Which of 8 crystals that contain manganese has a density of states near the Fermi level of 0.74 states/eV per atom, within 0.01 states/eV per atom? The density of states near the Fermi level is calculated for one candidate at a time. The calculations use PBE+SOC in Elk. These calculations used fixed structures. They had been relaxed earlier with PBEsol.

For each candidate, the mean atomic mass is known in advance. It is shown below.

| candidate | mean atomic mass (u) |
|---|---|
| MnNiSe2 (P-3m1) | 67.9 |
| MnAu (CsCl type) | 126.0 |
| MnZn (CsCl type) | 60.2 |
| MnAlCd2 (Heusler) | 76.7 |
| MnAl (CsCl type) | 41.0 |
| MnNi (CsCl type) | 56.8 |
| MnS (rock salt) | 43.5 |
| MnAlAu2 (Heusler) | 119.0 |

Earlier results for crystals that contain manganese show a trend. Those with a higher mean atomic mass mostly have a lower density of states near the Fermi level. This guides the choice.

The first candidate is MnAu. Its density of states near the Fermi level comes out at 0.61 states/eV per atom. The value falls short. So the search moves to a lower mean atomic mass. Next is MnAlAu2, with 119.0 u. It yields 0.39 states/eV per atom. MnAlAu2 shows the limits of the guide. Its result is further from the target. The mean atomic mass does not explain everything. The search goes on. Since the result is too low, MnNi is chosen next for its lower mean atomic mass of 56.8 u, and it gives 0.74 states/eV per atom. This is the crystal we were looking for.